Screening crystals that contain magnesium for a target volume per atom

Which of 16 crystals that contain magnesium reaches a volume per atom of 19.37 Å³, within 0.70 Å³? We compute candidates one by one using MACE-MPA-0 in MACE 0.3.16. The mean atomic mass is already known for every candidate:

```
candidate           mean atomic mass (u)
Mg10GeBi (C2)                       43.7
Mg2Zn2AgAu (P-6m2)                  80.7
Mg2ZrTiO6 (P4/mmm)                  28.4
MgCd2Se2S (P2_1)                    73.2
Mg2Zn (C2/c)                        38.0
LiMgOs2O6 (R32)                     50.8
Mg2Ge2Sb3P (C2)                     73.8
MgZnSeS (R3m)                       50.2
MgHfAl2O6 (R3)                      35.3
Ba3MgSn4O12 (Pmm2)                  55.2
Mg3Te2S (I-4m2)                     60.0
Mg4ZnSe5 (I4/m)                     55.7
Li2MgPb (P6_3/mmc)                  61.3
MgO (zinc blende)                   20.2
MgSn2PbO6 (R3)                      56.5
CaMgSi2O6 (R-3)                     21.7
```

Among crystals that contain magnesium, a higher mean atomic mass mostly goes with a larger volume per atom, according to earlier results. The search uses this to pick candidates.

We start with Mg3Te2S and get 30.46 Å³. The result lies above the target. Next is Mg2ZrTiO6, whose mean atomic mass is lower (28.4 u), and it yields 12.72 Å³. Linear estimate: a mean atomic mass of about 40.2 u. Nearest remaining candidate: Mg2Zn (38.0 u). Result: 19.73 Å³. This crystal is the one the search looks for, so it stops here.